Search for the biaxial strain in its plane that gives W3MoTeS7 (single layer) a target minimum direct gap

The question is at which biaxial strain in its plane the minimum direct gap of W3MoTeS7 (single layer) reaches 1.744 eV, within 0.010 eV. Calculations with revTPSS in VASP answer it. Structures were not relaxed in this step. They had been relaxed beforehand with r2SCAN. Only the settings -2.4, -1.2, 0, +1.2 and +2.4 % are available for runs.

The first run is made at 0 %. It gives 1.625 eV. The result lies below the target. The direction of change is not yet known. A second run follows at −1.2 %. It gives 1.743 eV. This matches the target of 1.744 eV closely enough. The search ends.